Which biaxial strain in the (001) plane brings Pd3PtRu2Si3 (Amm2) to the desired volume per atom

For Pd3PtRu2Si3 (Amm2), the aim was to find the biaxial strain in the (001) plane at which the volume per atom reaches 14.063 Å³, to within 0.010 Å³. The calculations were made with PBEsol in GPAW 26.7.0. As it stands, we can compute results at -1, 0, +1 and +2 % and at no other settings.

The first run, at 0 %, gave 13.978 Å³. It is known that stretching a crystal usually gives it more volume. As the value was too low, the next run used +1 %, and the result was 14.064 Å³. With this result the target is met within the tolerance, after two runs.